Looking through crystals of space group I-42m for a given density

The goal is a density of 7.743 g/cm³, with a tolerance of 0.200 g/cm³, among 12 crystals of space group I-42m. We work through them one by one with PET-MAD-S 1.6 calculations in UPET 0.3.1.

Here's the mean atomic mass of each candidate, known before we start.

```
candidate   mean atomic mass (u)
Na2SrSnS4                  47.57
AlGaIn2Sb4                101.67
MgZn3Te4                   91.36
LuYGa2O6                   49.93
MgZn3S4                    43.59
Si7Ge                      33.65
GaIn3S4                    67.80
Hg4Te3Se                  158.02
TiTl2CdTe4                134.93
MgZn3Se4                   67.04
CdCu2SnSe4                 84.26
GaCd2CuS4                  60.79
```

The choice is guided by earlier results for crystals of space group I-42m, in which a higher mean atomic mass mostly came with a higher density. The first candidate is AlGaIn2Sb4, which gives 5.271 g/cm³. Too low. We go to a higher mean atomic mass and take Hg4Te3Se, whose mean atomic mass is 158.02 u. That gives 7.703 g/cm³. That's close enough to 7.743 g/cm³: Hg4Te3Se comes out at 7.703 g/cm³, and we needed two runs.